For TiVO4 (P-42_1m), the biaxial strain in the (100) plane is varied until the density is within 0.010 g/cm³ of 4.371 g/cm³. All runs use MACE-MPA-0 in MACE. The data set contains runs at -3, -1.5, 0, +1.5 and +3 % and at no other settings.

The search starts at 0 %, which gives 4.272 g/cm³. The current value is too low. Since stretching a crystal usually lowers its density, the next setting is -3 %, which gives 4.374 g/cm³.

The result matches 4.371 g/cm³ within the tolerance. The search ends after two runs. Interpolation between runs places exactly 4.371 g/cm³ at about -2.91 %.